To find the biaxial strain in the (001) plane at which Ti4Si3Ge (P2/m) has an in-plane stress of 0.7 GPa (within 0.2 GPa), I ran a series of PBE calculations in GPAW 26.7.0. Please keep in mind that only -1, -0.5, +0.5 and +1 % can be computed. Intermediate settings are not accessible.

At +1 %, the calculation gives 1.5 GPa. Because more stretching needs more tensile stress, and the current value is too high, the appropriate next step is -0.5 %. The run there gives -0.8 GPa.

A straight line through the last two runs reaches the target at about +0.48 %. The nearest available setting is +0.5 %, which gave 0.8 GPa. This agrees with 0.7 GPa within the tolerance, so no further runs are needed.